# Screening of crystals of space group I4_1/amd for a specified volume per atom

To find which of 9 crystals of space group I4_1/amd reaches a volume per atom of 11.579 Å³ to within 0.200 Å³, candidates were calculated in turn using PET-OMat-S as implemented in UPET 0.3.1. Each candidate's mean atomic mass, which is known in advance, appears in the following table.

| candidate | mean atomic mass (u) |
|---|---|
| W2P | 132.9 |
| BaCu2O2 | 59.3 |
| SiO2 | 20.0 |
| HfZnN2 | 68.0 |
| ScSn2 | 94.1 |
| AlAg | 67.4 |
| SnO2 | 50.2 |
| Al2N | 22.7 |
| GeO2 | 34.9 |

Among crystals of space group I4_1/amd, a higher mean atomic mass has in earlier results mostly gone with a larger volume per atom, which served as a guide in choosing the next candidate.

1. The search begins with AlAg, which gives 16.933 Å³.
2. The result lies above the target, and the search moves to a lower mean atomic mass. For Al2N (22.7 u) the calculation yields 11.441 Å³.

Its result meets the target of 11.579 Å³ within the tolerance, which identifies it as the crystal sought.